### Matching a target minimum direct gap within crystals that contain antimony

Which of these 14 crystals that contain antimony reaches a minimum direct gap of 1.0 eV (within 0.1 eV)? We check one candidate after another with PBE calculations in Quantum ESPRESSO.

Known mean atomic mass of the candidates:

| candidate | structure | mean atomic mass (u) |
|---|---|---|
| ScPtSb | half-Heusler | 120.60 |
| LuSbN2F2 | P-4m2 | 60.46 |
| Al6GaSbAs6 | Imm2 | 57.35 |
| GaB3Sb2P2 | R3m | 50.95 |
| Na2SbH2I | Pm | 49.44 |
| Pb2SbPO6 | Fm-3m | 66.31 |
| Sr6BiSbN2 | Fm-3m | 88.45 |
| LiSbO2 | R-3m | 40.17 |
| Tl3SbTe3 | R3m | 159.67 |
| Cs5Sr2BiSb2 | I4mm | 129.23 |
| MgSbF5 | P2_1/c | 34.44 |
| Sr2YSbO6 | I4/m | 48.19 |
| Rb2Mg2BiSb | P4mm | 91.71 |
| CuSbSO | R3m | 58.34 |

The choice is guided by a trend seen in earlier results for crystals that contain antimony: the ones with a higher mean atomic mass mostly have a smaller minimum direct gap.

Our first calculation is for GaB3Sb2P2. The result is 0.5 eV. Since that falls short, we go for a lower mean atomic mass. MgSbF5, with a mean atomic mass of 34.44 u, gives 4.2 eV. A straight line through the last two results puts the target at a mean atomic mass of about 48.72 u. Of the candidates left, Sr2YSbO6 comes nearest (48.19 u), and it gives 3.8 eV. Too high, so the next candidate should have a higher mean atomic mass. We take Na2SbH2I (49.44 u) and get 1.0 eV. So this crystal matches within the tolerance, and the search stops here.